Question: which of 12 crystals with the Heusler structure has a volume per atom of 13.242 Å³, within 0.200 Å³? The volume per atom is calculated for one candidate at a time, with PBEsol in the unnamed plane-wave code. Candidates with their known mean atomic mass:

| candidate | mean atomic mass (u) |
|---|---|
| ZnFeCo2 | 59.77 |
| LiAl2Ni | 29.90 |
| CrAlFe2 | 47.67 |
| ScTaRu2 | 107.01 |
| LaTiPt2 | 144.23 |
| MnNi2Sn | 72.76 |
| TaWMo2 | 139.17 |
| Zn2AgAu | 108.90 |
| MnCo2Ge | 61.36 |
| Ti2AlRu | 55.95 |
| MnCo2Si | 50.22 |
| MnCo2Sn | 72.88 |

Among crystals with the Heusler structure, a higher mean atomic mass mostly goes with a larger volume per atom, according to earlier results. The choice follows this.

The first calculation, for CrAlFe2, gives 10.955 Å³. The result is below target. Next comes MnNi2Sn, whose mean atomic mass is higher at 72.76 u, and it gives 13.236 Å³. Close enough to 13.242 Å³, so this crystal is the answer. Stopped after two runs.